Target: a minimum direct gap of 1.17 eV ± 0.03 eV for SiGe (wurtzite). The setting varied is thickness of a hydrogen-capped film with (10-10) faces, and each run is a GLLB-SC calculation in GPAW. Structures were taken as relaxed with r2SCAN prior to the calculations reported here. The available settings are limited to 6.8, 10.2, 13.6 and 16.9 Å.

The search begins at 10.2 Å, which yields 1.35 eV. This is too high, and a single run does not show which direction to take, so a second run is made at 6.8 Å. It gives 1.69 eV.

That moved away from the target. Going the other way, to 16.9 Å, yields 1.06 eV. With 10.2 Å and 16.9 Å on either side of the target, 13.6 Å is chosen in between, yielding 1.17 eV. That lies close enough to 1.17 eV, and the search stops after four runs.